Which of 10 crystals that contain calcium has a formation energy of −2.47 eV/atom, within 0.09 eV/atom, is determined by calculating the formation energy for one candidate at a time with PBEsol in VASP. Values of volume per atom from earlier calculations are available for all candidates. They are given below.

```
candidate            volume per atom (Å³)
CaMgC2O6 (R-3)                       10.6
Rb2Ca2BrCl5 (Cmmm)                   31.1
CaLaSn6 (P4/mmm)                     26.1
Ca3Ag3AsP2 (P-6)                     19.6
BaCaZrHfO6 (F-43m)                   14.0
Ca4InAuN2 (Amm2)                     20.4
CaNi2Ge2 (I4/mmm)                    16.1
Sr2CaTa3O9 (P4/mmm)                  12.9
CaY2Te2Se2 (P2/m)                    30.5
Sr2CaSn3O9 (P4/mmm)                  13.3
```

A trend is known from earlier results for crystals that contain calcium: a larger volume per atom mostly goes with a higher formation energy. It is applied here to guide the choice.

A value of −0.56 eV/atom is calculated for the first candidate, CaLaSn6. As the last value lies above the target, Sr2CaTa3O9, with a smaller volume per atom of 12.9 Å³, follows. It yields −2.95 eV/atom. From a straight line through the two most recent points, a volume per atom of about 15.6 Å³ is expected to meet the target. Among those left, CaNi2Ge2 (16.1 Å³) is nearest, and its result is −0.59 eV/atom. The last two results, joined by a straight line, point to a volume per atom of about 13.6 Å³. The candidate Sr2CaSn3O9, with 13.3 Å³, lies closest and gives −2.27 eV/atom. In total, four runs were made. According to the results and the rule of the search, the volume per atom of the wanted crystal should lie between 12.9 Å³ and 13.3 Å³. Since no untried candidate has a value in that range, the search is stopped. The nearest result was that of Sr2CaSn3O9, −2.27 eV/atom.